At what pressure does the band gap of MoTeSe (P6_3mc) reach 0.50 eV, within 0.02 eV? Calculations with LDA in Quantum ESPRESSO 7.5 answer this question. Before these calculations, the structures were relaxed with rev-vdW-DF2. Calculations can be run only at the settings 0, 2, 4 and 8 GPa.

Starting at 0 GPa, we obtain 0.62 eV. The opening run sat at one end of the range of settings. Its value is too high. This leaves only the settings on one side. The search continues with 2 GPa, which yields 0.51 eV. This meets the target of 0.50 eV within the tolerance. The search stops after two runs.